### Searching over the biaxial strain in the (0001) plane to reach a target mean nearest-neighbour distance for NiAs (NiAs type)

The task was to find the biaxial strain in the (0001) plane that brought the mean nearest-neighbour distance of NiAs (NiAs type) to 2.4523 Å, within 0.0020 Å. Each run was a MACE-MPA-0 calculation done in MACE. We could only run calculations at -3, -2, -1 and 0 %, so we limited the search to these settings.

We started at 0 % and got 2.4647 Å. At this point the value was too high. We knew that stretching a crystal usually moves its atoms apart, so we chose −1 % as the next setting, on the side that this pointed to. It gave 2.4511 Å. The value lay within the tolerance, and the search was complete after two runs. For reference, interpolation between the runs suggested that exactly 2.4523 Å lay at about −0.91 %.